# Crystals of four elements: screening by Young's modulus

Candidates are 13 crystals of four elements. Want Young's modulus at 90 GPa, within 8 GPa. MACE-MPA-0 in MACE 0.3.16, one at a time. Known from earlier runs: the volume per atom of each candidate. See the table.

<table>
<tr><th>candidate</th><th>structure</th><th>volume per atom (Å³)</th></tr>
<tr><td>AlFeBi2O6</td><td>P4/mmm</td><td>11.529</td></tr>
<tr><td>GaCd2CuSe4</td><td>Cm</td><td>26.426</td></tr>
<tr><td>CsTiSeO</td><td>Pmm2</td><td>28.398</td></tr>
<tr><td>Fe3NiAsP</td><td>Pmn2_1</td><td>11.765</td></tr>
<tr><td>HfWSnC</td><td>R3m</td><td>15.976</td></tr>
<tr><td>K6TaNbSe16</td><td>C2</td><td>31.594</td></tr>
<tr><td>LiCr4AlS8</td><td>F-43m</td><td>18.117</td></tr>
<tr><td>Li4Ta3NbO12</td><td>R3</td><td>10.912</td></tr>
<tr><td>Mg2HfTiO6</td><td>R3</td><td>11.212</td></tr>
<tr><td>MgSnTeS</td><td>P4/mmm</td><td>26.035</td></tr>
<tr><td>Ba2ScCu3O7</td><td>Pmmm</td><td>13.362</td></tr>
<tr><td>CoPtRu2Si4</td><td>Pm</td><td>13.709</td></tr>
<tr><td>Sr3NbRu2O9</td><td>Cmmm</td><td>13.040</td></tr>
</table>

We pick using a trend seen before in crystals of four elements. Those with a larger volume per atom mostly have a lower Young's modulus. The trend is not assumed beyond crystals of four elements.

1. Started with AlFeBi2O6. Got 218 GPa.
2. Too high. Next comes MgSnTeS, whose volume per atom is larger at 26.035 Å³. Its result is 60 GPa.
3. Under target, so smaller volume per atom next. Candidate LiCr4AlS8, volume per atom 18.117 Å³. Result: 88 GPa.

So this crystal meets the target of 90 GPa. Search finished after three runs.